## Ga5SbAs2P2 (Cm): adjusting biaxial strain in the (001) plane to obtain a required minimum direct gap

For Ga5SbAs2P2 (Cm), the question is which biaxial strain in the (001) plane yields a minimum direct gap of 0.363 eV, within 0.007 eV. The answer is sought through LDA calculations performed with SIESTA 5.4.2. The crystal structures had been relaxed beforehand with PBEsol. Results can be obtained at -1, 0, +1 and +2 %. Intermediate or additional settings are not available.

At 0 %, the initial calculation yields 0.414 eV. A second run is needed to find the direction, the first value being too high. It is made at +2 % and gives 0.308 eV. The straight line through the previous two results meets the target at about +1.0 %. Taking the nearest available setting, +1 %, the value obtained is 0.364 eV. This lies within the tolerance, and the search ends here.